Goal: among 11 crystals that contain zinc, one with a band gap of 2.01 eV, within 0.10 eV. I run sX-LDA in VASP on the candidates one after the other. The structures are not relaxed at this level. I took them from a PBEsol relaxation done beforehand. The table below gives the mean atomic mass of each candidate, which I already had.

```json
[
  {"candidate": "ZnS (P6_3/mmc)", "mean atomic mass (u)": 48.72},
  {"candidate": "Zn4Ge2SnPbAs8 (C2)", "mean atomic mass (u)": 83.25},
  {"candidate": "ZnSe (P6_3/mmc)", "mean atomic mass (u)": 72.18},
  {"candidate": "ZnO (P6_3/mmc)", "mean atomic mass (u)": 40.69},
  {"candidate": "Zn4Te2SeS (Cm)", "mean atomic mass (u)": 78.47},
  {"candidate": "ZnCu2SiS4 (I-4)", "mean atomic mass (u)": 43.60},
  {"candidate": "Zn2Cu4SiGeS8 (C2)", "mean atomic mass (u)": 46.38},
  {"candidate": "ZnSnF6 (R-3)", "mean atomic mass (u)": 37.26},
  {"candidate": "Zn2GeSnAs4 (I-4)", "mean atomic mass (u)": 77.72},
  {"candidate": "Zn2GePbAs4 (C2)", "mean atomic mass (u)": 88.78},
  {"candidate": "ZnBe3Cd2Te3Se3 (P31m)", "mean atomic mass (u)": 78.08}
]
```

Earlier results for crystals that contain zinc show that those with a higher mean atomic mass mostly have a smaller band gap. I use this to choose the next candidate.

Candidate 1 is Zn4Te2SeS. Result: 1.66 eV.

The result is below the target, so I picked ZnSe, with a lower mean atomic mass of 72.18 u. Result: 0.85 eV.

ZnSe went the wrong way, contrary to the rule of thumb. Clearly the mean atomic mass is not the only factor. To bring the value up I chose ZnS, whose mean atomic mass of 48.72 u is lower. Its result is 2.06 eV.

Close enough to 2.01 eV. This is the one.